Task: among 8 films with (010) faces, find one with a surface energy of 0.66 J/m², within 0.02 J/m². Method: RPBE. Program: SIESTA. One candidate per run. The candidates and their mean nearest-neighbour distance, as known from earlier calculations, are as follows.

| candidate | crystal structure | film | mean nearest-neighbour distance (Å) |
|---|---|---|---|
| Ga3SbP2(010) | Imm2 | 18.2 Å | 2.47 |
| In3AsP2(010) | Imm2 | 19.2 Å | 2.62 |
| Ta2O5(010) | Cmmm | 6.6 Å | 1.95 |
| GaIn2Sb2As(010) | Imm2 | 13.5 Å | 2.72 |
| CuAuSn8(010) | C222 | 5.9 Å | 2.82 |
| NiCu4Ag(010) | Cm | 7.4 Å | 2.54 |
| PtOsO4(010) | Cmmm | 9.7 Å | 1.99 |
| HfWO4(010) | Cmmm | 10.5 Å | 2.01 |

Earlier results for films with (010) faces show a trend. Those with a larger mean nearest-neighbour distance mostly have a lower surface energy. This guides the choice of candidates. Run 1 is for CuAuSn8(010). It gives 0.25 J/m². The result is too low. Next is a crystal with a smaller mean nearest-neighbour distance: Ga3SbP2(010), with 2.47 Å. It gives 0.65 J/m². The run for Ga3SbP2(010) gives 0.65 J/m². The target is met. Total: two runs.